Out of 8 crystals that contain indium, we want the one with a maximum zone-centre phonon frequency without LO shift of 300.24 cm⁻¹, give or take 10.00 cm⁻¹. Each candidate gets its own PW91 run in VASP.

Earlier calculations gave the mean nearest-neighbour distance for every candidate. The table lists them.

```
candidate,structure,mean nearest-neighbour distance (Å)
InCuO2,R-3m,1.9409
InAs,wurtzite,2.6764
ScInSe3,P6_3/mmc,2.6848
AlInSbAs,Pmm2,2.6156
InSb,zinc blende,2.8713
ScInN2,P4/mmm,2.3009
LiInTe2,P3m1,2.7581
InN,rock salt,2.3543
```

For crystals that contain indium, a larger mean nearest-neighbour distance mostly goes with a lower maximum zone-centre phonon frequency without LO shift. That is what earlier results show. So it guides our choice. For ScInN2, the maximum zone-centre phonon frequency without LO shift is 493.88 cm⁻¹. That's our starting point. Too high. So next we want a larger mean nearest-neighbour distance. That's ScInSe3, at 2.6848 Å. It gives 295.23 cm⁻¹. That is close enough to 300.24 cm⁻¹. We are done after two runs.